**Pressure as a route to a target volume per atom in Ni3Si (Cu3Au type)**

To find the pressure that brings the volume per atom of Ni3Si (Cu3Au type) to 10.34 Å³ within 0.02 Å³, runs with PBEsol in SIESTA are made at several settings. Runs could be performed at 0, 2.5, 5 and 10 GPa and at no other settings.

The first run, at 0 GPa, gives 10.45 Å³.
The value so far was too high. Since pressure lowers the volume per atom, the next run moved to 5 GPa, which gave 10.21 Å³.
By a linear estimate from the last two runs, the target lies at about 2.3 GPa. At 2.5 GPa, the nearest setting available, the value is 10.34 Å³.
That result is within the tolerance, and no further runs were needed.

Listed below, in order of execution, are all the runs discussed so far.

| pressure (GPa) | volume per atom (Å³) |
|---|---|
| 0 | 10.45 |
| 5 | 10.21 |
| 2.5 | 10.34 |